## Picking a crystal by density from crystals with the rock-salt structure

Target: a density of 7.351 g/cm³ (tolerance 0.100 g/cm³) among 10 crystals with the rock-salt structure. I run RPBE+D4 in the unnamed code on one candidate after another.

For all candidates the mean atomic mass is known beforehand, as listed here:

| candidate | mean atomic mass (u) |
|---|---|
| GeSe | 76 |
| FeO | 36 |
| PbTe | 167 |
| HgS | 116 |
| SnSe | 99 |
| VN | 32 |
| TiC | 30 |
| CdTe | 120 |
| KBr | 60 |
| PbSe | 143 |

In earlier results for crystals with the rock-salt structure, mean atomic masses and densities mostly rise together, a higher mean atomic mass with a higher density. That guides which candidate I try.

I begin with VN and get 6.463 g/cm³.

The result is too low. Next is KBr, with a mean atomic mass of 60 u, which is higher. It gives 2.567 g/cm³.

The result for KBr moved away from the target, against the rule of thumb, so mean atomic mass is not all that counts. I carry on. Since the value is too low, I pick PbSe, whose mean atomic mass is higher at 143 u. Result: 8.241 g/cm³.

Drawing a straight line through the last two points, I expect the target near a mean atomic mass of 130 u. I take CdTe (120 u) and get 7.363 g/cm³.

This is the crystal I was looking for, and the search ends after four runs.